Here we search for one setting. What biaxial strain in the (001) plane brings the volume per atom of Si3GeO8 (Cmmm) to 8.61 Å³? We accept any result within 0.01 Å³. The runs use MACE with MACE-MPA-0. We can only run the calculation at a fixed set of settings. These are -0.5, 0, +0.5 and +1 %.

We start at 0 %. The result is 8.49 Å³. Physics tells us that stretching a crystal usually gives it more volume. The value is too low, so we step to +0.5 %. The result is 8.55 Å³. A linear estimate gives about +1.00 %. We pick +1 %, the closest available setting. The run gives 8.61 Å³. That is within the tolerance, so the search ends.